## Films that contain gallium screened for a wanted ionisation energy

We searched 9 films that contain gallium for one with an ionisation energy of 5.1 eV, within 0.1 eV. Each candidate was calculated in turn with HSE06@PBE in GPAW 26.7.0. The structures used here had been relaxed with PBEsol.

Earlier calculations give the band gap of every candidate. These values are listed below.

| candidate | crystal structure | film | band gap (eV) |
|---|---|---|---|
| GaF3(10-10) | R-3c | 4.3 Å | 6.60 |
| Ga2In2Sb3As(11-20) | – | 9 Å, As at the surface | 1.50 |
| Al2GaAsP2(11-20) | P3m1 | 3.9 Å | 2.73 |
| GaAs(11-20) | wurtzite | 6.0 Å | 1.43 |
| Al2Ga4BiSbP4(11-20) | – | 8 Å, Bi at the surface | 1.41 |
| AlGa2P3(11-20) | P3m1 | 7.7 Å | 1.93 |
| ZnGaPS(11-20) | R3m | 7.6 Å | 2.85 |
| Al3Ga2As3P2(010) | Cm | 7.9 Å | 1.88 |
| Ga2SbAs(110) | – | 8 Å, Sb at the surface | 1.09 |

We guided the choice by a trend seen in earlier results for films that contain gallium. Those with a larger band gap mostly show a higher ionisation energy. For ZnGaPS(11-20), the first candidate, the ionisation energy is 6.3 eV. To lower the result, we chose Al3Ga2As3P2(010), whose band gap is smaller (1.88 eV). This gives 5.8 eV. The result exceeds the target. Al2Ga4BiSbP4(11-20), with its smaller band gap of 1.41 eV, gives 5.1 eV. The target is met by Al2Ga4BiSbP4(11-20), at 5.1 eV.